This search varies the biaxial strain in the (001) plane for La3Si2 (P4/mbm). The target is a mean nearest-neighbour distance of 2.878 Å, give or take 0.002 Å. The calculations use SevenNet-l3i5 in SevenNet. The runs are limited to -2.4, -1.6, -0.8 and 0 %.

We start at 0 %. The result is 2.912 Å. The current value is too high. The next setting follows from physics, because stretching a crystal usually moves its atoms apart. We choose -1.6 %. It yields 2.888 Å.

A linear estimate from the last two runs points to about -2.27 %. We run at -2.4 %, the closest setting available. The result is 2.877 Å. This is within the tolerance of the target, 2.878 Å. The search ends here, after three runs.

The runs appear below in the order in which they were carried out.

| strain (%) | mean nearest-neighbour distance (Å) |
|---|---|
| 0 | 2.912 |
| -1.6 | 2.888 |
| -2.4 | 2.877 |